Calculations with PBEsol, performed in the unnamed code for one candidate at a time, are used to find which of 8 crystals of space group R-3 that contain oxygen has a Debye temperature of 309.84 K to within 5.00 K.

The candidates are listed below together with their mean atomic mass, which is known beforehand.

| candidate | mean atomic mass (u) |
|---|---|
| Sr2LaRuO6 | 51 |
| LiTa2CuO6 | 53 |
| Lu3AlO6 | 65 |
| La2ZnSiO6 | 47 |
| La2MnCdO6 | 54 |
| Ca2LaRuO6 | 42 |
| SnPb3O6 | 84 |
| La2TiInO6 | 54 |

In earlier results for crystals of space group R-3 that contain oxygen, the crystals with a higher mean atomic mass mostly have a lower Debye temperature. The search makes use of this.

For La2MnCdO6, the first candidate, the Debye temperature comes out as 321.16 K. As the result exceeds the target, the next candidate should have a higher mean atomic mass. Lu3AlO6, at 65 u, is chosen and yields 426.57 K. Contrary to expectation, the result for Lu3AlO6 moves away from the target. Since the mean atomic mass does not account for everything, the search is continued. Since the result is too high, the search moves to a higher mean atomic mass. The candidate SnPb3O6, whose mean atomic mass is 84 u, gives 311.86 K. For SnPb3O6 the result is 311.86 K, sufficiently close to 309.84 K, and the search concludes after three runs.